Calculations with PBEsol in VASP were used to establish at which biaxial strain in the (001) plane the volume per atom of BaSrZrTiO6 (F-43m) comes to 13.137 Å³, with a tolerance of 0.020 Å³. Calculations are available only at -2.4, -1.6, -0.8 and 0 %.

The first setting tested was 0 %, giving 13.277 Å³.

It is known that stretching a crystal usually gives it more volume. Because the current value is too high, -0.8 % was chosen next, and it yielded 13.127 Å³. With this result inside the tolerance, the search was concluded after two runs.